### Finding the thickness of a film with (11-20) faces that gives In2SbP (P3m1) a chosen band gap

At which thickness of a film with (11-20) faces does the band gap of In2SbP (P3m1) equal 1.83 eV, within 0.07 eV? Calculations with r2SCAN in the unnamed code settle it. Before these calculations, the structures had been relaxed with PBE. The search is limited to 4.4, 8.9, 13.3 and 17.8 Å. Runs cannot be made at any other setting.

First run: at 17.8 Å, the value is 0.43 eV. No setting lies past the one used first. That first value was too low. The search can therefore move in one direction only. It moves to 8.9 Å, which gives 1.26 eV. The target is still ahead in the same direction. The next setting is 4.4 Å. It yields 1.87 eV. The run at 4.4 Å gives 1.87 eV. That meets the target of 1.83 eV. The search took three runs.